The target is an in-plane stress of -0.333 GPa for H2C6S2I2O (P-1). A deviation of up to 0.030 GPa is acceptable. We change the biaxial strain in the (100) plane and calculate with rVV10 in the unnamed plane-wave code. Keep in mind that only a few settings are available. They are -1, -0.5, +0.5 and +1 %.

At +0.5 %, the first calculation yields 0.157 GPa. The current value is too high. Here the physics helps, since more stretching needs more tensile stress. The next setting is therefore -1 %. It gives -0.347 GPa. That is what we wanted. The target of -0.333 GPa is reached within the tolerance, and the search ends after two runs. One last step is an interpolation between the runs. By that estimate, exactly -0.333 GPa lies at about -0.958 %.